### Screening lithium-doped crystals by maximum gap near the Fermi level

Our goal is a maximum gap near the Fermi level of 1.64 eV, within 0.03 eV, among 9 lithium-doped crystals. We run PBE in GPAW on one candidate at a time.

We start from the distance to the site's neighbours of each candidate, which earlier calculations provide. The table shows the values.

| candidate | crystal structure | defect | mean distance to neighbours (Å) |
|---|---|---|---|
| Zn2CdS3 | R3 | Li-doped, cell of 24 atoms | 2.3984 |
| Ga2CdTe4 | I-4 | Li-doped, cell of 35 atoms | 2.7725 |
| Zn4TeSe3 | P-43m | Li-doped, cell of 32 atoms | 2.5587 |
| ScSnSe2I | I-4m2 | Li-doped, cell of 25 atoms | 2.9932 |
| MgZnSe2 | R-3m | Li-doped, cell of 28 atoms | 2.7655 |
| Ge3TeSeS | Cm | Li-doped, −1.5% biaxial strain in the (11-20) plane, cell of 24 atoms | 2.8720 |
| ZnCd3S4 | P-43m | Li-doped, cell of 32 atoms | 2.4524 |
| ZnSe | zinc blende | Li-doped, cell of 32 atoms | 2.5015 |
| ZnBeTeSe | P3m1 | Li-doped, cell of 36 atoms | 2.5877 |

Earlier results for lithium-doped crystals show that those with a larger distance to the site's neighbours mostly have a smaller maximum gap near the Fermi level. We use this to guide the choice.

We start with Li-doped ZnCd3S4, which gives 1.38 eV. Too low. We pick Li-doped Zn2CdS3, whose distance to the site's neighbours is smaller at 2.3984 Å, and obtain 1.65 eV. Its value is close enough to 1.64 eV, which makes it the crystal we wanted. The search took two runs.